This search addresses the biaxial strain in the (001) plane at which BaZrTiSnO6 (P4mm) attains a volume per atom of 14.62 Å³ (tolerance 0.01 Å³), using MACE at the MACE-MPA-0 level. The search was confined to the discrete settings -2.25, -1.5, -0.75 and 0 %.

A value of 14.70 Å³ results from the initial calculation at 0 %.
The value obtained so far was too high. Since stretching a crystal usually gives it more volume, the search was moved to −0.75 %, where 14.68 Å³ was obtained.
The last step went in the right direction but not far enough, so −2.25 % is tried next, giving 14.62 Å³.
The result falls within the tolerance, and the search was terminated at this point.